## Which of the crystals that contain tungsten comes closest to a target density?

Calculations with PBE in CP2K 2026.2, one candidate at a time, are used to find which of 13 crystals that contain tungsten has a density of 12.04 g/cm³, within 0.30 g/cm³. The table below lists the candidates with their mean atomic mass, which is already known.

| candidate | mean atomic mass (u) |
|---|---|
| NbWSi4 (Amm2) | 64.85 |
| ZrWTe8 (P422) | 129.59 |
| WP (wurtzite) | 107.41 |
| TaAl6W (P4/mmm) | 65.84 |
| HfTiWN3 (P3m1) | 75.37 |
| VW2Si5Ge (I4mm) | 70.19 |
| Hf2WMoN4 (P-6m2) | 86.60 |
| Mn2WSn (Heusler) | 103.11 |
| Mg2WMoO8 (C2) | 38.03 |
| W3Si5Ge (Fmm2) | 84.95 |
| W3MoO12 (P4/mmm) | 52.47 |
| V2WGe6 (C222) | 80.17 |
| Ta3W3B2P2 (Amm2) | 117.79 |

Among crystals that contain tungsten, a higher mean atomic mass mostly goes with a higher density, according to earlier results. This helps us choose the next candidate.

Starting with Ta3W3B2P2, we find a density of 14.58 g/cm³.

This is too high, so we turn to a crystal with a lower mean atomic mass: Mn2WSn, with 103.11 u. It gives 11.95 g/cm³.

Since this crystal meets the target, the search is finished after two runs.